# Setting the volume per atom of SiO2 (P6_422) by variation of biaxial strain in the (0001) plane

The aim is to find the biaxial strain in the (0001) plane that brings the volume per atom of SiO2 (P6_422) to 14.198 Å³, within a tolerance of 0.020 Å³. The calculations are carried out with PET-OMat-S in UPET 0.3.1. No settings other than 0, +1.5, +3 and +4.5 % could be computed in this series.

The series began at 0 %, with a result of 14.020 Å³. It is known that stretching a crystal usually gives it more volume. As the present value is too low, the search moved to +3 %, which gave 14.327 Å³. The last two results, joined by a straight line, indicate roughly +1.7 %. At +1.5 %, the closest setting, the result was 14.191 Å³. The result agrees with the target of 14.198 Å³ within the tolerance, so no further runs are needed. The search took three runs.

The table below records each of these runs in the sequence in which it was performed.

| strain (%) | volume per atom (Å³) |
|---|---|
| 0 | 14.020 |
| 3 | 14.327 |
| 1.5 | 14.191 |